### Matching a desired volume per atom within crystals of three elements

A volume per atom of 20.72 Å³, within 0.80 Å³, was sought among 12 crystals of three elements by calculating one candidate at a time with LDA in CP2K.

The mean atomic mass of each candidate is already known and is listed below.

| candidate | structure | mean atomic mass (u) |
|---|---|---|
| GaInO3 | R3c | 46.51 |
| Mg5Cd2Se7 | Immm | 64.22 |
| Ca3ZnO4 | Imm2 | 31.20 |
| CaMg2S3 | P-3m1 | 30.81 |
| SiTe3S | Cm | 88.59 |
| Zn2PCl | P-6m2 | 49.30 |
| CrNiO4 | Cmcm | 29.11 |
| Bi5SbTe9 | Cm | 154.34 |
| Mg3ZnTe4 | P-43m | 81.09 |
| TiSi2C3 | P3m1 | 23.34 |
| Al2PN | R3m | 24.74 |
| Ga4Sb3P | Pmm2 | 84.39 |

For crystals of three elements, earlier results indicate that the volume per atom is mostly larger where the mean atomic mass is higher. This was taken into account when the candidates were chosen.

First, Mg3ZnTe4 was calculated, yielding a volume per atom of 31.55 Å³.

This result is too high, so a candidate with a lower mean atomic mass was taken next: CrNiO4, with a mean atomic mass of 29.11 u. It gave 10.52 Å³.

By a linear estimate from the two latest results, the target corresponds to a mean atomic mass of about 54.32 u. The closest remaining candidate, Zn2PCl at 49.30 u, yielded 19.31 Å³.

As the value fell short of the target, Mg5Cd2Se7, whose mean atomic mass is higher at 64.22 u, was calculated next and gave 20.75 Å³.

The result matches the target of 20.72 Å³, and the search among the crystals was ended.